For CdSe (wurtzite), we vary the share of Cd replaced by Zn and calculate the lattice parameter a with PET-OMat-S in UPET until it meets 4.359 Å, within 0.004 Å. Only the settings 0, 4.17, 6.25 and 12.5 % are available for runs.

At 4.17 %, the first calculation yields 4.377 Å. The value lies above the target. A single run gives no direction, so we try 0 % next and obtain 4.392 Å. A linear estimate from the last two runs puts the target near 9.2 %. We run at 6.25 %, the closest available setting, and obtain 4.370 Å. The direction is right, the step too small. A run further on, at 12.5 %, yields 4.349 Å. Between 6.25 % and 12.5 % there is no further setting, and the target of 4.359 Å sits between their results. Neither is within the tolerance. The search reports 12.5 % as the closest, at 4.349 Å, and estimates by a straight line that the target lies near 9.5 %.